Among 10 crystals that contain zinc, the one with a band gap of 1.10 eV, within 0.10 eV, is sought. The band gap is calculated with PBE in SIESTA for one candidate at a time. The crystal structures used here had been relaxed beforehand with PBEsol.

The candidates are listed below together with their mean atomic mass, which is known beforehand.

| candidate | structure | mean atomic mass (u) |
|---|---|---|
| ZnBe2CdO4 | Pm | 32 |
| ZnCdTe2 | Pmc2_1 | 108 |
| Zn2Al3GaO8 | R-3m | 29 |
| Zn2SnO4 | spinel | 45 |
| Sr2ZnMoO6 | Fm-3m | 43 |
| ZnSnO3 | R32 | 46 |
| MgZn5O6 | P3m1 | 37 |
| Mn3ZnO4 | R-3m | 37 |
| Mg2Zn3O5 | Imm2 | 32 |
| ScZn2Al3O8 | R-3m | 27 |

For crystals that contain zinc, it is known from earlier results that a higher mean atomic mass is mostly accompanied by a smaller band gap. This trend is used to select the next candidate.

The first candidate is ScZn2Al3O8, for which a band gap of 3.74 eV is obtained. This result is above the target, so a crystal with a higher mean atomic mass is taken next: ZnSnO3, whose mean atomic mass is 46 u. It gives 1.23 eV. The last result exceeds the target. A candidate with a higher mean atomic mass is therefore calculated: ZnCdTe2 (108 u), which yields 1.13 eV. Since 1.13 eV, obtained for ZnCdTe2, is within the accepted tolerance, ZnCdTe2 is taken as the result of the search.